Calculations with r2SCAN in VASP, one candidate at a time, are to find which of 11 crystals of space group I4_1/amd that contain oxygen has a band gap of 7.3 eV within 0.2 eV. The mean nearest-neighbour distance of each candidate, known from earlier calculations, is listed below.

<table>
<tr><th>candidate</th><th>mean nearest-neighbour distance (Å)</th></tr>
<tr><td>BaAg2O2</td><td>2.178</td></tr>
<tr><td>YSbO4</td><td>1.946</td></tr>
<tr><td>ScVO4</td><td>1.778</td></tr>
<tr><td>LiScO2</td><td>2.104</td></tr>
<tr><td>SrCu2O2</td><td>1.964</td></tr>
<tr><td>Cu2PbO2</td><td>1.968</td></tr>
<tr><td>TaO2</td><td>2.008</td></tr>
<tr><td>SiO2</td><td>1.760</td></tr>
<tr><td>ScAsO4</td><td>1.769</td></tr>
<tr><td>BiVO4</td><td>1.829</td></tr>
<tr><td>SbO2</td><td>2.128</td></tr>
</table>

For crystals of space group I4_1/amd that contain oxygen, earlier results show that a larger mean nearest-neighbour distance mostly goes with a smaller band gap, and this guides the choice.

For SbO2, the first candidate, the band gap comes out as 0.0 eV.

Since the result is too low, SiO2 is taken next, with its smaller mean nearest-neighbour distance of 1.760 Å. It gives 7.2 eV.

The crystal sought is thus found, its value meeting the target of 7.3 eV within the tolerance.